I searched for the biaxial strain in the (100) plane that gives LiH2ClO (Cmcm) a band gap of 6.09 eV, accepting a deviation of 0.01 eV. All runs used r2SCAN with the unnamed plane-wave code. Please keep in mind that only -0.75, 0, +0.75 and +1.5 % can be computed. Intermediate settings are not accessible.

At 0 %, the calculation gives 6.17 eV. Too high, but with only one run the direction is unknown. A run at −0.75 % gave 6.20 eV. Linearly, the target would be reached at about +2.00 %. The nearest setting available is +1.5 %, and it yields 6.09 eV. With the result inside the tolerance, the search stops at this point.